We're looking through 13 crystals that contain sulfur for a band gap of 2.870 eV, with a tolerance of 0.200 eV. The band gap of each candidate is calculated with HSE06 in the unnamed code as we go. Before any of these calculations, the crystal structures had been relaxed with r2SCAN, which is another method.

The table gives the mean atomic mass for all the candidates, known beforehand.

| candidate | structure | mean atomic mass (u) |
|---|---|---|
| PbS2 | I4/mcm | 90 |
| Ga2S3 | Cc | 47 |
| Cu2GeS3 | Cm | 49 |
| Mg2SeS | I-42d | 40 |
| Cd3Se2S | C2/m | 88 |
| Hg3TeS2 | P3m1 | 132 |
| PbSeS | P4/mbm | 106 |
| ScCuS2 | I-42d | 43 |
| LiGaS2 | I-42d | 35 |
| CdCu2SiS4 | I-4 | 49 |
| Nb6PbS16 | Amm2 | 56 |
| Mg3SnTe2S2 | P4/mmm | 64 |
| ScSbS2 | C2/c | 58 |

Going by earlier results for crystals that contain sulfur, those whose mean atomic mass is higher mostly have a band gap that is smaller. That steers the next pick.

The first candidate is Cd3Se2S, and it gives 0.609 eV.

Below the target. Next is Ga2S3, whose mean atomic mass is lower at 47 u, giving 2.953 eV.

This is the crystal that meets 2.870 eV, and we stop.